The aim of this search is the share of Ti replaced by Sn that brings the density of HfTi3O8 (P3m1) to 2.95 g/cm³ within 0.04 g/cm³. All runs use PBEsol in GPAW 26.7.0. My runs are restricted to 0, 33.3, 66.7 and 100 %.

My first calculation was at 0 %. The result is 2.43 g/cm³. First run: extreme setting, value too low. Remaining settings lie on one side. Run at 33.3 % gives 2.69 g/cm³. Drawing a straight line through the last two results, I estimate the target at roughly 67 %. I ran the closest available setting, 66.7 %, and got 2.93 g/cm³. That is close enough to the target of 2.95 g/cm³, and the search ends here.